**Search among crystals of space group R3m for a given longitudinal speed of sound**

Among 11 crystals of space group R3m, we search for one with a longitudinal speed of sound of 3.612 km/s, within 0.200 km/s. Candidates are calculated one at a time with PET-OMat-S in UPET.

Each candidate's volume per atom, as obtained in earlier calculations, is given in the table.

```
candidate	volume per atom (Å³)
ZnBe3SeS3	16.59
B7Sb2As2P3	14.25
LiFe3Co3Ge4	12.59
Al3B2P5	17.15
Al3CoNi	13.61
HfTaNb2C4	11.62
MgSnTeSe	27.37
B2PN	8.80
Cu3AsSe3S	21.21
Ti6VC2N5	9.66
Zr3N2	14.68
```

The choice is guided by earlier results for crystals of space group R3m: where the volume per atom is larger, the longitudinal speed of sound is mostly lower.

We start with HfTaNb2C4, which gives 6.897 km/s. To lower the result, Al3B2P5 is chosen for its larger volume per atom of 17.15 Å³. It gives 8.476 km/s. Against the rule of thumb, Al3B2P5 moved the result away from the target. The volume per atom is not all that counts, and the search goes on. To lower the result, MgSnTeSe is chosen for its larger volume per atom of 27.37 Å³. It gives 3.550 km/s. The result is within tolerance, and the search ends with this crystal after three runs.